This part looks for a crystal among 9 crystals of space group P4mm whose maximum atomic spin moment is 3.5 μB, with a tolerance of 0.1 μB. Candidates are calculated one after the other with WC, using Quantum ESPRESSO. A separate method, PBE, was used to relax the crystal structures before these calculations were made.

The density of states near the Fermi level of each candidate is already known from earlier calculations and is listed in the table below.

```
candidate   DOS within 0.2 eV of the Fermi level (states/eV per atom)
Ni2PdPt                                                          1.46
CoNi2Pt                                                          1.31
Mn3GaFe3Ge                                                       0.72
Co2Cu4PdPt                                                       0.75
MnFeCo3Ni3                                                       1.01
MnFeNi3Pt3                                                       0.72
MnFeNi3Pd3                                                       0.70
TiAlNiCu                                                         0.84
FeNi2Pt                                                          1.20
```

Earlier results for crystals of space group P4mm show that those with a higher density of states near the Fermi level mostly have a lower value of the maximum atomic spin moment. This was used to guide the choice of candidates. For the first candidate, FeNi2Pt, the calculated maximum atomic spin moment is 2.8 μB. Since the result is below the target, a crystal with a lower density of states near the Fermi level is chosen next. This is MnFeCo3Ni3, whose density of states near the Fermi level is 1.01 states/eV per atom, and it gives 3.0 μB. The result lies below the target, so TiAlNiCu is tried next, as its density of states near the Fermi level is lower (0.84 states/eV per atom). It gives 0.3 μB. The result for TiAlNiCu moved away from the target, against the rule of thumb, so the density of states near the Fermi level is not all that counts. The search goes on from here. Since the result is below the target, a crystal with a lower density of states near the Fermi level is chosen next. This is MnFeNi3Pd3, whose density of states near the Fermi level is 0.70 states/eV per atom, and it gives 3.5 μB. The result is within the tolerance, which means this crystal is the answer, found after four runs.